# Finding the pressure that gives Cu2HgSiS4 (I-42m) a target mean nearest-neighbour distance

We determine the pressure at which the mean nearest-neighbour distance of Cu2HgSiS4 (I-42m) reaches 2.206 Å within 0.002 Å, using r2SCAN calculations in VASP 6.6.1. Runs are available at 0, 2, 4, 6 and 8 GPa and at no intermediate values.

A first calculation at 4 GPa returns 2.211 Å. Because pressure usually brings the atoms closer together, a result that is too high points to 8 GPa as the next setting. This run gives 2.188 Å. The target lies between the results at 4 GPa and 8 GPa, so 6 GPa is tried next. It gives 2.199 Å. For the target of 2.206 Å, the two neighbouring settings 4 GPa and 6 GPa give results on either side, both outside the tolerance. Closest among them is 4 GPa, with 2.211 Å. Drawing a straight line between the two results gives about 4.8 GPa.